The following question is considered: at which share of Ni replaced by Pt is a shear modulus of 99.87 GPa obtained for Ta2Ni (I4/mcm), within 1.00 GPa? It is answered by calculations with PBEsol in the unnamed plane-wave code. The settings open to calculation are restricted to 0, 25, 50, 75 and 100 %.

At 0 %, the first run yields 90.63 GPa. The first run was made at the outermost setting available, and the value it gave lies below the target. Only settings on one side therefore remain, and the next run is made at 25 %, which gives 96.57 GPa. From a straight line through the two most recent results, the target is expected at about 39 %. At 50 %, the closest setting available, 100.40 GPa is obtained. This value lies within the tolerance of the target, so the search is concluded after three runs.